Among 12 films that contain tantalum, one with a density of states near the Fermi level of 1.119 states/eV per atom within 0.030 states/eV per atom is searched for. Each candidate is calculated in turn with PBEsol using Quantum ESPRESSO. Earlier calculations give the following values of mean nearest-neighbour distance for the candidates.

\begin{tabular}{lrrr}
\hline
candidate & crystal structure & film & mean nearest-neighbour distance (Å) \\
\hline
TaMo2(100) & Fmmm & 7.9 Å & 2.6294 \\
TiTaVC3(110) & I4mm & 8.6 Å & 2.0465 \\
TaCrO4(100) & Cmmm & 12.9 Å & 1.9088 \\
Ta3V2C5(001) & Immm & 7.7 Å & 2.1156 \\
HfTaNbC3(010) & Imm2 & 6.7 Å & 2.1766 \\
Ta4V(010) & Fmmm & 4.6 Å & 2.6473 \\
TaNbC2(11-20) & R-3m & 9.4 Å & 2.1542 \\
TaMoCN(11-20) & P3m1 & 7.3 Å & 2.0817 \\
TaNbAsP(010) & Imm2 & 10.2 Å & 2.5116 \\
TaC(11-20) & WC type & 4.5 Å & 2.0963 \\
Ta2AsP(010) & Imm2 & 10.2 Å & 2.5120 \\
Ta5NbN6(10-10) & P-62m & 13.5 Å & 2.0429 \\
\hline
\end{tabular}

The choice is guided by a trend seen in earlier results for films that contain tantalum: the mean nearest-neighbour distance and the density of states near the Fermi level mostly rise together.

A density of states near the Fermi level of 0.521 states/eV per atom is obtained for Ta2AsP(010), the first candidate.

This is too low, so a crystal with a larger mean nearest-neighbour distance is taken next: Ta4V(010), with 2.6473 Å. It gives 1.428 states/eV per atom.

A straight line through the last two results puts the target at a mean nearest-neighbour distance of about 2.6012 Å. TaMo2(100) comes nearest among those left (2.6294 Å) and gives 1.125 states/eV per atom.

The crystal sought is thus identified after three runs.